The question in this part is which of 9 crystals of space group I-4m2 has an effective hole mass of 2.5 mₑ, within 0.1 mₑ, where the effective hole mass is calculated for one candidate at a time with r2SCAN in GPAW.

From earlier calculations, the minimum direct gap is available for every candidate, as shown in the following table.

| candidate | minimum direct gap (eV) |
|---|---|
| AlGa2As2P | 1.81 |
| YNbO4 | 2.84 |
| KAlF4 | 7.54 |
| SiGe2 | 0.73 |
| Hf2TiSiO8 | 4.22 |
| CaMgNF | 1.56 |
| Sc2H2C | 1.77 |
| TiBN2Cl | 1.64 |
| YNbSi2O8 | 3.21 |

The choice of candidates was guided by earlier results for crystals of space group I-4m2, which show that those with a larger minimum direct gap mostly have a larger effective hole mass as well.

The search begins with SiGe2, for which the calculation gives 0.1 mₑ. This is too low, so the next candidate should have a larger minimum direct gap: YNbSi2O8, with a minimum direct gap of 3.21 eV, which gives 2.5 mₑ. This meets the target of 2.5 mₑ within the tolerance, so the search ends with this crystal after two runs.